The task is to locate the biaxial strain in the (001) plane at which Ti2SnPb3O9 (P4mm) reaches a minimum direct gap of 3.626 eV, with a tolerance of 0.030 eV. Calculations were done with HSE06 in VASP 6.6.1. Prior to the calculations, each structure was relaxed with PBEsol. Runs are available only at -1.5, -0.75, 0, +0.75 and +1.5 %.

Starting at 0 % yields 3.399 eV. That is too low, and one run does not show which way to go. A second run at −0.75 % gives 3.615 eV. That is within tolerance of the target, so the search stops here.